We now ask at which biaxial strain in the (001) plane the density of Si7Ge (P-43m) reaches 2.771 g/cm³, to within 0.006 g/cm³, and we answer this with calculations using PET-MAD-S 1.6 in UPET 0.3.1. In answering this, we are restricted to the settings at which a run can be made, namely -3.6, -2.4, -1.2 and 0 %.

The search opens with a run at 0 %, which gives 2.731 g/cm³. We know that stretching a crystal usually lowers its density. With the current value too low, this points us toward −2.4 %, and the run there gives 2.808 g/cm³.

A linear estimate from the last two runs places the target near −1.2 %. The nearest setting we can use is −1.2 %, and there the calculation gives 2.768 g/cm³. That falls within the tolerance, so no further runs are needed, and the search is complete after three runs.